To find the pressure at which WMoO6 (P4/mmm) has a lattice parameter a of 3.775 Å, within 0.002 Å, a series of PBE calculations was run in CP2K. Only the settings 0, 2.5, 5 and 7.5 GPa were available for the runs.

At 0 GPa, the first calculation gives a value of 3.815 Å. At this point the result is too high. It is known that pressure usually shortens the lattice parameters. This points the search toward 2.5 GPa, where the value is 3.801 Å. A linear estimate from the last two results places the target near 7.1 GPa, so the next run is at 7.5 GPa, the closest available setting. It yields 3.775 Å. This is within the tolerance of the target, so the search ends here.